The task is to find the share of Si replaced by Ge at which Si (diamond) has a bulk modulus of 80.3 GPa, within 2.0 GPa. I use SevenNet-l3i5 calculations in SevenNet for it. I can run the calculations at 0, 25, 50, 75 and 100 % and at no other settings.

My first run is at 100 %. It gives 60.5 GPa. A value below the target came from the very first run, which used an extreme setting. Only the settings on the opposite side are left, and 75 % is tried next, giving 72.4 GPa.

A straight line through the last two results points to about 58 %. I run 50 %, the closest setting available, and it gives 79.1 GPa. This lies within the tolerance, so I stop the search.